Search over 11 crystals of space group Imm2 that contain carbon for a longitudinal speed of sound of 9.149 km/s, within 0.060 km/s. One SevenNet-0 calculation per candidate, run in SevenNet 0.13.0.

The mean atomic mass is already known for every candidate:

| candidate | mean atomic mass (u) |
|---|---|
| Hf2Ti2NbC5 | 61 |
| TaNbC2 | 74 |
| Ti2Mo2CN | 52 |
| Hf2Ti2NbC3N2 | 61 |
| SiC | 20 |
| Nb2CO | 53 |
| Hf2SiC | 99 |
| Hf2Ti2NbC2N3 | 61 |
| HfTi2CN2 | 52 |
| Nb2CN | 53 |
| Hf2Ti2NbC4N | 61 |

In earlier results for crystals of space group Imm2 that contain carbon, mean atomic mass and longitudinal speed of sound mostly move in opposite directions: a higher mean atomic mass goes with a lower longitudinal speed of sound. The next candidate is chosen on that basis.

Starting with Hf2Ti2NbC4N: 7.042 km/s. Too low, so a crystal with a lower mean atomic mass is next: SiC (mean atomic mass 20 u). It gives 9.153 km/s. This crystal meets the target within the tolerance. The search stops here.